**Selection of a crystal by defect formation energy from point defects in crystals that contain scandium**

The search concerns 9 point defects in crystals that contain scandium, of which one with a defect formation energy of 3.363 eV (within 0.100 eV) is wanted. Each defect formation energy is calculated separately with PET-OMAD-S in UPET 0.3.1. The table below lists the outward shift of the neighbours of the candidates as known from earlier calculations.

```json
[
  {"candidate": "ScAl2InN4", "crystal structure": "P2/m", "defect": "In-on-Al antisite (site 1 of 2), cell of 32 atoms", "mean outward shift of neighbours (Å)": 0.123},
  {"candidate": "ScAl2GaN4", "crystal structure": "Cm", "defect": "Ga-on-Sc antisite, cell of 32 atoms", "mean outward shift of neighbours (Å)": -0.085},
  {"candidate": "Sc5Ta5Ge6", "crystal structure": "Pm", "defect": "Ge vacancy (site 1 of 6), cell of 31 atoms", "mean outward shift of neighbours (Å)": -0.038},
  {"candidate": "YScGaN3", "crystal structure": "P3m1", "defect": "N vacancy (next to 3 Sc and 3 Y), cell of 23 atoms", "mean outward shift of neighbours (Å)": 0.045},
  {"candidate": "ScCd3", "crystal structure": "P6_3/mmc", "defect": "Sc vacancy, cell of 23 atoms", "mean outward shift of neighbours (Å)": -0.063},
  {"candidate": "Sc2GaN3", "crystal structure": "Immm", "defect": "Ga-on-Sc antisite, cell of 30 atoms", "mean outward shift of neighbours (Å)": -0.032},
  {"candidate": "ScAlN2", "crystal structure": "C2/m", "defect": "Al-on-Sc antisite (site 1 of 2), cell of 24 atoms", "mean outward shift of neighbours (Å)": -0.065},
  {"candidate": "ScBiTeSeS", "crystal structure": "–", "defect": "Se-on-S antisite (next to 2 Bi and 4 Sc), sheet, cell of 20 atoms", "mean outward shift of neighbours (Å)": 0.052},
  {"candidate": "Sc2TiAgN4", "crystal structure": "P-6m2", "defect": "Ti-on-Ag antisite, cell of 32 atoms", "mean outward shift of neighbours (Å)": -0.212}
]
```

It is known from earlier results for point defects in crystals that contain scandium that the defect formation energy is mostly higher when the outward shift of the neighbours is larger. The search is directed accordingly. A defect formation energy of 1.361 eV is obtained for the first candidate, the Al-on-Sc antisite in ScAlN2. The result falls short of the target, and a candidate with a larger outward shift of the neighbours is therefore chosen, namely the Ga-on-Sc antisite in Sc2GaN3 (−0.032 Å). It yields 3.858 eV. Linear estimation from the last two results gives an outward shift of the neighbours of about −0.039 Å. The nearest remaining candidate, the Ge vacancy in Sc5Ta5Ge6 (−0.038 Å), is calculated and gives 3.388 eV. This crystal matches the target of 3.363 eV, and the search is stopped.